The pressure is sought at which Ba3ZrTi2O9 (Cmm2) has a change in volume per atom of -3.3 % within 0.2 %. Each run is a PBEsol calculation in VASP. The accessible settings are limited to 2.5, 5, 7.5 and 10 GPa.

At 7.5 GPa, the first result is -4.6 %. Since the result is too low and the direction is not yet known, a second run at 5 GPa follows, giving -3.2 %. The result is within the tolerance, so the search stops here, after two runs.